Question: at which pressure does the lattice parameter c of Ti6GaBSb (P-6) reach 3.368 Å, within 0.007 Å? Calculations with SevenNet-0 in SevenNet answer it. Calculations can be done at 0, 4, 8, 12 and 16 GPa and at no other settings.

First run at 16 GPa: 3.266 Å.

Because pressure usually shortens the lattice parameters, a value that is too low points to 8 GPa as the next setting. It gives 3.332 Å.

Drawing a straight line through the last two results puts the target near 3.6 GPa. The closest available setting is 4 GPa, which gives 3.368 Å.

This meets the target of 3.368 Å within tolerance, and no further runs are needed.